Adjusting pressure to set the maximum atomic spin moment of Zn2CrTe3 (Imm2)

Objective: find the pressure at which the maximum atomic spin moment of Zn2CrTe3 (Imm2) reaches 3.377 μB within 0.005 μB. Each run is a PBE calculation in GPAW. Runs are available only at the following settings: 0, 1.5, 3 and 6 GPa.

First run: setting 0 GPa, result 3.388 μB. Run 1 was made at an extreme setting, and its result was too high. The search therefore continues on one side only, with 3 GPa. Result: 3.339 μB. Since the results at 0 GPa and 3 GPa bracket the target, 1.5 GPa is chosen next. Result: 3.362 μB. Result of the search: no suitable setting. The target value 3.377 μB lies between the results for the neighbouring settings 0 GPa and 1.5 GPa. Of these, 0 GPa is closer, at 3.388 μB. Interpolating linearly between them places the target near 0.6 GPa.